## Finding the pressure that gives SiO2 (rutile) a chosen change in volume per atom

The aim here is a change in volume per atom of -2.144 % for SiO2 (rutile), to within 0.100 %, by adjusting the pressure. Each trial is a calculation with PBE in VASP 6.6.1. It helps to keep in mind that the calculations cover just 3, 6, 9 and 12 GPa, and nothing beyond these settings.

The first run, at 3 GPa, gives -1.107 %.

The first run already used a setting at one end of the available range, and its result came out too high. That leaves only settings on one side to try, so the next run uses 9 GPa. It gives -3.104 %.

A straight line through the last two runs reaches the target at about 6.1 GPa. The nearest available setting is 6 GPa, which gives -2.137 %.

That result lies within the tolerance, and the search ends here, after three runs.